Setting the minimum optical phonon frequency of HfNiSn (half-Heusler) by variation of biaxial strain in the (001) plane

The aim is to find the biaxial strain in the (001) plane that brings the minimum optical phonon frequency of HfNiSn (half-Heusler) to 144.41 cm⁻¹, within a tolerance of 1.00 cm⁻¹. The calculations are carried out with PBEsol in VASP 6.6.1. Only the settings 0, +1.2, +2.4 and +3.6 % were available for the calculations.

The series began at 0 %, with a result of 173.09 cm⁻¹. Because the first run was made at the extreme setting and its result was too high, the search can proceed in one direction only. The run at +2.4 % followed and gave 154.02 cm⁻¹.

According to a linear estimate based on the last two runs, the target lies at about +3.6 %. The nearest possible setting is +3.6 %, and it gave 144.85 cm⁻¹. The result agrees with the target of 144.41 cm⁻¹ within the tolerance, so no further runs are needed. The search took three runs.